This search covers 13 crystals that contain nitrogen, and the aim is a maximum zone-centre phonon frequency without LO shift of 1394 cm⁻¹ within 30 cm⁻¹. Candidates are calculated one by one with PBE+D3 in SIESTA. Each candidate's mean atomic mass, known beforehand, appears in the table below.

| candidate | structure | mean atomic mass (u) |
|---|---|---|
| NaNO3 | R-3c | 17.00 |
| MgSiN2 | R3m | 20.10 |
| Al2PN | R3m | 24.74 |
| B2PN | Amm2 | 16.65 |
| AlN | wurtzite | 20.49 |
| B2PN | Cm | 16.65 |
| GaN | wurtzite | 41.87 |
| MgSnN2 | R3m | 42.76 |
| LiZnN | half-Heusler | 28.78 |
| MgZnNF | P-6m2 | 30.67 |
| InN | wurtzite | 64.41 |
| Al5P4N | Imm2 | 27.28 |
| MgGeN2 | R3m | 31.24 |

For crystals that contain nitrogen, earlier results point to a link: a higher mean atomic mass usually comes with a lower maximum zone-centre phonon frequency without LO shift. The search uses this as a guide. First in line is MgGeN2, whose maximum zone-centre phonon frequency without LO shift is 785 cm⁻¹. Since the result is below the target, the next candidate has a lower mean atomic mass. The choice is B2PN (Amm2) (16.65 u), which gives 1395 cm⁻¹. Its value matches the target of 1394 cm⁻¹ within the tolerance, so the search ends here.